### NaLiSn4As4 (P2/m): adjusting biaxial strain in the (001) plane to reach a target mean nearest-neighbour distance

At which biaxial strain in the (001) plane does the mean nearest-neighbour distance of NaLiSn4As4 (P2/m) reach 2.757 Å, within 0.002 Å? We answer this with PBE calculations in the unnamed plane-wave code. We can only run the calculations at -1.6, -0.8, 0, +0.8 and +1.6 %.

The search opens with a run at 0 %, which gives 2.769 Å.

The value so far is too high. Since stretching a crystal usually moves its atoms apart, we move to -0.8 %, which gives 2.760 Å.

The value moved toward the target without reaching it, so we continue to -1.6 % and get 2.751 Å.

We end the search without a match. The neighbouring settings -1.6 % and -0.8 % bracket the target of 2.757 Å, yet both miss the tolerance. -0.8 % comes closest, giving 2.760 Å, and a linear estimate puts the target at about -1.07 %.

All runs so far are collected in the following table, in chronological order.

```
strain (%)  mean nearest-neighbour distance (Å)
0                                         2.769
-0.8                                      2.760
-1.6                                      2.751
```